The task is to find, among 9 crystals of the CsCl type, one with a maximum zone-centre phonon frequency without LO shift of 353 cm⁻¹ ± 3 cm⁻¹. Candidates are calculated one after another with MEAM in LAMMPS.

For each candidate, the table lists the bulk modulus obtained in earlier calculations.

```
candidate	bulk modulus (GPa)
LiMg	20.89
TiCo	176.49
FeCo	215.23
AlCo	162.58
MnCo	176.80
TiNi	142.33
YMg	44.96
AlNi	158.78
AlPt	242.03
```

In earlier results for crystals of the CsCl type, those with a higher bulk modulus mostly also had a higher maximum zone-centre phonon frequency without LO shift. This trend is used to decide which candidate to try next.

MnCo is calculated first, and its maximum zone-centre phonon frequency without LO shift is 227 cm⁻¹. The result lies below the target, which points to a higher bulk modulus. The next candidate is AlPt, with 242.03 GPa, and it gives 353 cm⁻¹. With this the search is complete. This crystal meets the target of 353 cm⁻¹ within the tolerance.